Identifying one of the crystals of space group Cm with a specified volume per atom

This entry records a search among 9 crystals of space group Cm for one with a volume per atom of 30.96 Å³, to within 0.80 Å³. Candidates are calculated one after another using PET-MAD-S 1.6+D3(BJ) in UPET.

The mean atomic mass is already known for every candidate and is listed below.

| candidate | mean atomic mass (u) |
|---|---|
| Ga2In2Sb3P | 96 |
| AlBN2 | 16 |
| HfPtSe2S2 | 99 |
| PtSn3Se2S6 | 75 |
| Mo4Se3S5 | 65 |
| AlGaIn2Sb4 | 102 |
| InB7N8 | 19 |
| BiSb3Te4Se2 | 124 |
| BiSb3Te2Se4 | 115 |

Among crystals of space group Cm, a higher mean atomic mass has in earlier results mostly gone with a larger volume per atom, and the selection is made accordingly. Starting with Ga2In2Sb3P, the result was 28.95 Å³. The result falls short of the target. The next candidate is therefore HfPtSe2S2, whose mean atomic mass is higher at 99 u. Its result was 21.99 Å³. The rule of thumb did not hold for HfPtSe2S2, whose result lies further from the target. The mean atomic mass alone is not decisive, so the search proceeds. As the value is too low, the search moved to a higher mean atomic mass, choosing BiSb3Te4Se2 (124 u). The calculation gave 31.42 Å³. This identifies the crystal in question, and no further candidates were examined.